Volume per atom of BaTiO3 (cubic perovskite) as a function of share of Ti replaced by Zr

The question is which share of Ti replaced by Zr gives BaTiO3 (cubic perovskite) a volume per atom of 14.31 Å³, allowing 0.10 Å³. It is settled by r2SCAN+D3(BJ)-ATM calculations in the unnamed code. Runs exist for 0, 25, 50, 75 and 100 % only.

The first run, at 25 %, gives 13.17 Å³.

Since one run cannot show the direction, a second is made at 50 % after this low value. It returns 13.70 Å³.

The last two runs, joined by a straight line, point to roughly 79 %. 75 % is the closest setting available and yields 14.24 Å³.

That result meets the target of 14.31 Å³ within the tolerance, so no further runs are needed.